Calculations with r2SCAN in the unnamed code are used to determine the pressure at which AlCo (CsCl type) has an electron mean free path at 300 K of 95.34 nm, within 0.70 nm. Calculations are available only at 0, 5, 10 and 15 GPa, so the question can be answered only for these settings.

The search begins at 0 GPa, where the result is 86.05 nm. Because the opening run at the extreme end of the range already produced a value below the target, the search could move in one direction only. At 5 GPa the result was 90.80 nm. From a straight line through the latest two points, the target is expected at about 9.8 GPa. The next run therefore uses 10 GPa, the closest available setting, and yields 95.17 nm. This meets the target: at 10 GPa the value is 95.17 nm, close enough to 95.34 nm, after three runs in total.